For Si3GeO8 (C2), the biaxial strain in the (001) plane is sought at which the minimum direct gap comes to 4.708 eV within 0.004 eV. The runs use PBEsol in VASP. Calculations are available only at the following settings: -2.4, -1.2, 0, +1.2 and +2.4 %.

Starting at 0 %, the value comes out as 4.766 eV. Since the value is too high and its trend unknown, a second run is made at +1.2 %. It yields 4.739 eV. The last two runs, joined by a straight line, meet the target at about +2.6 %. The run at +2.4 %, the nearest available, gives 4.711 eV. The result meets the target of 4.708 eV within the tolerance, so no further run is needed. The search took three runs.

The table lists each of these runs in sequence.

\begin{tabular}{lr}
\hline
strain (\%) & minimum direct gap (eV) \\
\hline
0 & 4.766 \\
1.2 & 4.739 \\
2.4 & 4.711 \\
\hline
\end{tabular}